### Tuning the density of states near the Fermi level of TiN (rock salt) by thickness of a film with (110) faces

At which thickness of a film with (110) faces does TiN (rock salt) reach a density of states near the Fermi level of 0.533 states/eV per atom, within 0.008 states/eV per atom? We answer this with PBEsol calculations in SIESTA. The available settings are 4.5, 6, 7.4 and 8.9 Å, and runs are limited to these.

A first run at 8.9 Å returns 0.373 states/eV per atom. Starting from an extreme setting left just one direction open once the first value proved too low. Next in line is 7.4 Å, which yields 0.479 states/eV per atom.

The direction was right, so we push on to 6 Å, which gives 0.511 states/eV per atom. Not far enough yet. The next run, at 4.5 Å, yields 0.535 states/eV per atom. This lies within the tolerance of the target, so the search ends after four runs.